## Crystals of space group R3m screened for a given minimum optical phonon frequency

The question was which of 13 crystals of space group R3m would give a minimum optical phonon frequency of 61.60 cm⁻¹, with a tolerance of 5.00 cm⁻¹. Candidates were calculated one after the other with r2SCAN in the unnamed plane-wave code.

The mean atomic mass of each candidate was already known and is listed below.

```
candidate    mean atomic mass (u)
Al7Sb2As4P                  54.50
PbTiO3                      60.61
YSc3AlN5                    32.08
CsKNb2O6                    45.38
TaGeC2                      69.40
AlIn4Sb3As2                100.14
Ga7As6P                     69.18
ZrSnO3                      51.59
ZnTe                        96.49
Al3GaSb4                    79.71
Mg2ZnCd2Te5                 97.68
CdSe                        95.69
Cd2SeS                      83.96
```

Among crystals of space group R3m, earlier results indicated that the minimum optical phonon frequency was mostly lower where the mean atomic mass was higher. The search was guided by this.

The search began with Ga7As6P. Its minimum optical phonon frequency was calculated as 37.37 cm⁻¹.

Since the value was too low, the next candidate had a lower mean atomic mass. This was PbTiO3, with a mean atomic mass of 60.61 u, and it gave 58.21 cm⁻¹.

This was the crystal in question, found after two runs.